Here there are 13 crystals that contain gallium, and the goal is the one whose band gap comes to 0.760 eV, within 0.050 eV. Each candidate is calculated separately with r2SCAN, using VASP.

Here is the mean atomic mass for each candidate, known before we start:

```
candidate       structure  mean atomic mass (u)
GaMo                 Cmcm                 82.84
GaPt6Sb            P4/mmm                170.25
Al3GaIn4N8           P3m1                 45.13
Ga4In2Sb3N3            Cm                 76.32
Al3Ga2InAs2P4          Cm                 50.75
Al3GaIn2Sb2As4         Cm                 76.96
Ga4In3Sb2As5          R3m                 88.68
ScGaIn2N4              Pm                 50.04
Al2GaB3As6           P3m1                 50.47
GaBAs2              P-4m2                 57.59
Ga3InSb4             P3m1                101.38
GaCuSe2             I-42d                 72.80
Al4GaSb2As3           R3m                 64.59
```

So, going by earlier results for crystals that contain gallium, a higher mean atomic mass mostly means a smaller band gap, and that is how the candidate is chosen. Beginning with GaCuSe2, we get a band gap of 0.560 eV. We're below the target, so we pick Al4GaSb2As3, whose mean atomic mass of 64.59 u is lower. That gives 0.428 eV. The rule of thumb let us down with Al4GaSb2As3, whose result moved away from the target. The mean atomic mass is only part of the picture, and we continue. We're below the target, so we pick Al3GaIn4N8, whose mean atomic mass of 45.13 u is lower. That gives 0.913 eV. A straight line through the last two results puts the target at a mean atomic mass of about 51.27 u. Among the candidates left, Al3Ga2InAs2P4 comes nearest with 50.75 u, and it gives 1.797 eV. Contrary to the rule of thumb, Al3Ga2InAs2P4 ends up further from the target. Clearly more than the mean atomic mass matters, but the search continues. We're above the target, so we pick GaBAs2, whose mean atomic mass of 57.59 u is higher. That gives 0.759 eV. That matches the target of 0.760 eV, so this is the crystal the search was after.